At what share of Zn replaced by Cr does the lattice parameter c of ZnS (wurtzite) reach 6.233 Å, within 0.002 Å? We answer this with PBEsol calculations in the unnamed plane-wave code. Only 0, 5.56, 12.5 and 25 % can be used as settings for the runs.

We started at 0 %, which gives 6.208 Å.

Starting from an extreme setting gave a value below the target. That leaves only the settings on one side, and 5.56 % comes next, at 6.234 Å.

That falls within the tolerance, which ends the search after two runs.